BaSi (Cmcm): setting the maximum zone-centre phonon frequency without LO shift by pressure

For BaSi (Cmcm), the pressure is varied until the maximum zone-centre phonon frequency without LO shift reaches 268.81 cm⁻¹, within 1.00 cm⁻¹. Each value comes from SevenNet-l3i5 in SevenNet 0.13.0. Only the settings 0, 0.5, 1 and 1.5 GPa are available for runs.

Starting at 0 GPa, the result is 255.03 cm⁻¹. Since the first run already sat at the end of the range and fell short of the target, only settings on one side are left. Next is 0.5 GPa: 260.51 cm⁻¹. The change was in the right direction but too small. A run at 1 GPa yields 266.21 cm⁻¹. The last step went the right way but not far enough, so the next run is at 1.5 GPa. It gives 271.90 cm⁻¹. No setting reaches the target. 1 GPa and 1.5 GPa are neighbouring settings whose results bracket 268.81 cm⁻¹, but neither lies within the tolerance. The closer one is 1 GPa, with 266.21 cm⁻¹. A straight line between the two results reaches the target at about 1.23 GPa.